### Picking a crystal with a set net spin moment per atom from crystals of space group P2/m that contain platinum

The aim is to find, among 15 crystals of space group P2/m that contain platinum, a crystal with a net spin moment per atom of 0.7 μB within 0.1 μB. Candidates are calculated one after another with PBE in SIESTA.

Below, the density of states near the Fermi level of each candidate is given as found in earlier calculations.

| candidate | DOS within 0.2 eV of the Fermi level (states/eV per atom) |
|---|---|
| FeCoNiPt | 0.9 |
| Ni5Pt | 1.7 |
| Fe3Co2Pt | 0.7 |
| Fe2NiPt | 0.9 |
| Fe2NiPt3 | 0.9 |
| CoCu2Pt | 1.0 |
| FeNiPdPt | 1.1 |
| FeNiPtIr | 1.0 |
| FeNi2Pt | 1.1 |
| MnNi2Pt | 0.8 |
| CoNi2Pt | 1.4 |
| MnFeNiPt | 1.1 |
| Fe2CoPt | 1.0 |
| Ni2PdPt | 1.6 |
| Ni3Pt | 1.4 |

Among crystals of space group P2/m that contain platinum, a higher density of states near the Fermi level mostly goes with a smaller net spin moment per atom, according to earlier results. The search uses this to choose the next candidate.

We start with FeNiPtIr, which gives 1.1 μB. This is too high, so a crystal with a higher density of states near the Fermi level is tried next: FeNiPdPt, whose density of states near the Fermi level is 1.1 states/eV per atom. It gives 1.1 μB. Too high. A higher density of states near the Fermi level should help, so CoNi2Pt (1.4 states/eV per atom) comes next and yields 0.9 μB. A linear estimate based on the last two results points to a density of states near the Fermi level of about 1.7 states/eV per atom, and Ni5Pt, the nearest remaining candidate at 1.7 states/eV per atom, yields 0.6 μB. The result is close enough to 0.7 μB, so this crystal is the one the search was looking for.